**Matching a prescribed band gap within a set of crystals that contain yttrium**

Which of 12 crystals that contain yttrium has a band gap of 1.425 eV, within 0.100 eV, is settled here by calculating the candidates one after another with PBEsol in FLEUR MaX-R8.1. Listed below is the mean atomic mass of each candidate, which is already known.

```
candidate                 mean atomic mass (u)
YScAl2N4 (R-3m)                           30.5
YBiSe2 (P4/mmm)                          114.0
YAlGe (Cmcm)                              62.8
LaYO3 (P3m1)                              55.2
YSc2AlN4 (I4/mmm)                         32.7
YAlO3 (cubic perovskite)                  32.8
YRh (CsCl type)                           95.9
Y2PS (P4/mmm)                             60.2
YScIn2N4 (Pmm2)                           52.4
Na3CaYSe4 (P-43m)                         57.1
YGaO3 (P3m1)                              41.3
EuYAl6Ru4 (P6/mmm)                        67.3
```

Among crystals that contain yttrium, a higher mean atomic mass has mostly gone with a smaller band gap in earlier results, and the choice of candidates follows this. First, Y2PS is calculated, giving a band gap of 0.000 eV. Since the value is too low, a crystal with a lower mean atomic mass is chosen next. This is YAlO3, with 32.8 u, and it gives 2.812 eV. From a straight line through the last two points, a mean atomic mass of about 46.3 u should meet the target. The nearest candidate left is YGaO3, at 41.3 u, giving 1.380 eV. This crystal is therefore the one that was sought.